I want the biaxial strain in the (0001) plane at which the volume per atom of Ta2NbMoP4 (P3m1) reaches 16.1 Å³, within 0.1 Å³. I calculate it with r2SCAN in GPAW. The available settings are 0, +1.5, +3 and +4.5 %, and nothing in between.

At 0 % the result is 15.5 Å³. The value so far is too low. Since stretching a crystal usually gives it more volume, I moved to +1.5 %, which gave 15.8 Å³. The last two points, joined by a straight line, put the target near +3.0 %. Closest available: +3 %. It gives 16.1 Å³. This result is within the tolerance, so no further runs are needed.